Among 12 crystals that contain gallium, one with a band gap of 4.4 eV, within 0.2 eV, was sought. Each candidate was calculated in turn with mBJ in VASP. Relaxation of the structures had been done with PBE, ahead of the calculations listed here. Each candidate's mean atomic mass, known beforehand, is given in the table below.

<table>
<tr><th>candidate</th><th>mean atomic mass (u)</th></tr>
<tr><td>CaYGaO4 (I4mm)</td><td>38</td></tr>
<tr><td>AlGaO3 (R-3)</td><td>29</td></tr>
<tr><td>Al4GaInN6 (Cm)</td><td>31</td></tr>
<tr><td>GaInCdO4 (R3m)</td><td>52</td></tr>
<tr><td>GaInP2 (R3m)</td><td>62</td></tr>
<tr><td>Sc2GaIn2N5 (R3m)</td><td>46</td></tr>
<tr><td>GaBSbN3 (P3m1)</td><td>41</td></tr>
<tr><td>Ga2O3 (Ia-3)</td><td>37</td></tr>
<tr><td>GaIn2N3 (P3m1)</td><td>57</td></tr>
<tr><td>ScGaN2 (P3m1)</td><td>36</td></tr>
<tr><td>Li2GaInO4 (C222_1)</td><td>33</td></tr>
<tr><td>Li2AlGaGe2 (R3m)</td><td>43</td></tr>
</table>

Previous results for crystals that contain gallium indicated that the band gap mostly fell as the mean atomic mass rose, those with a higher mean atomic mass having a smaller band gap. The search followed this.

For GaBSbN3, the first candidate, the band gap came out as 0.0 eV. The result was too low. Next came AlGaO3, with a lower mean atomic mass of 29 u, which gave 5.7 eV. The result was too high. Next came ScGaN2, with a higher mean atomic mass of 36 u, which gave 3.4 eV. Drawing a straight line through the last two results gave a mean atomic mass of about 33 u. Li2GaInO4, at 33 u, was closest among those left and gave 4.3 eV. The crystal sought had been found, after four runs.